Among 9 crystals that contain bromine, the task is to find one with an effective hole mass of 0.633 mₑ, within 0.050 mₑ. The effective hole mass is calculated with PBEsol in Quantum ESPRESSO 7.5, one candidate at a time.

For each candidate, the band gap has been calculated before. These values are collected in the table below.

```
candidate           band gap (eV)
Rb4I3Br (Pm-3m)             3.859
Cu4BrCl3 (P-43m)            0.527
CsPbBrCl2 (P4/mmm)          1.529
CsRbBr2O6 (R3m)             3.790
TlGeI2Br (Cm)               0.782
CsKBr2 (P-3m1)              4.265
Y2Br3N (Ibam)               2.739
Cs2Pb2BrCl5 (Cmmm)          1.891
Rb4Br3Cl (Pm-3m)            4.356
```

Among crystals that contain bromine, a larger band gap has mostly gone together with a larger effective hole mass in earlier results, and the search uses this to choose the next candidate.

The search begins with TlGeI2Br. Its effective hole mass is 0.215 mₑ. That is too low. A candidate with a larger band gap is needed, so Cs2Pb2BrCl5 (1.891 eV) comes next and gives 0.197 mₑ. For Cs2Pb2BrCl5, the value moved away from the target rather than toward it. The band gap is therefore not all that counts, and the search goes on. Since the value is too low, the next choice is Y2Br3N, with a larger band gap of 2.739 eV. The result is 0.600 mₑ. This is the crystal the search was looking for.